### Adjusting strain along [001] under uniaxial stress to reach a set volume per atom for NiPdPt2Ge4 (Pm)

The aim is to find the strain along [001] under uniaxial stress at which the volume per atom of NiPdPt2Ge4 (Pm) comes to 16.008 Å³, within 0.010 Å³, using PET-OMat-S calculations in UPET 0.3.1. The accessible settings are limited to -4.5, -3, -1.5 and 0 %, and no intermediate values can be run.

The first run, at -4.5 %, gives 15.874 Å³.

It is known that stretching a crystal usually gives it more volume. With the current value too low, the search moves to -1.5 %, and the run returns 16.006 Å³. The search is complete, since this value is within the tolerance.